Matching a set entropy at 298 K for CaS (rock salt) by varying the share of Ca replaced by Pb

This entry records a search for the share of Ca replaced by Pb that brings the entropy at 298 K of CaS (rock salt) to 44.4 J/(K·mol of atoms), with a tolerance of 0.8 J/(K·mol of atoms). Each run uses PBEsol in VASP. Calculations are available only at 0, 25, 50, 75 and 100 %.

The initial calculation, at 0 %, returns 27.8 J/(K·mol of atoms). A value below the target from the first run, taken at an end of the range, leaves only one direction open. Next in that direction is 25 %, with a result of 32.2 J/(K·mol of atoms).

A straight line through the last two runs reaches the target at about 94 %. The nearest available setting is 100 %, which gives 44.8 J/(K·mol of atoms). That is close enough to the target of 44.4 J/(K·mol of atoms), and the search stops after three runs.